### Finding the share of B replaced by P that gives YRu3B2 (P6/mmm) a target lattice parameter a

The target here is a lattice parameter a of 5.5687 Å for YRu3B2 (P6/mmm), accepted within 0.0040 Å. Runs at different values of the share of B replaced by P are calculated with r2SCAN in VASP 6.6.1 until one meets it. The set of settings for which runs can be carried out is fixed to 0, 8.33, 16.67 and 25 %.

At 16.67 %, the first calculation gives 5.5319 Å.

This is below the target, and a single run does not show which way to move, so a second run is made at 0 %. It gives 5.4844 Å.

A straight line through the last two runs reaches the target at about 29.6 %. The nearest available setting is 25 %, which gives 5.5663 Å.

This result is within the tolerance, so the search ends here.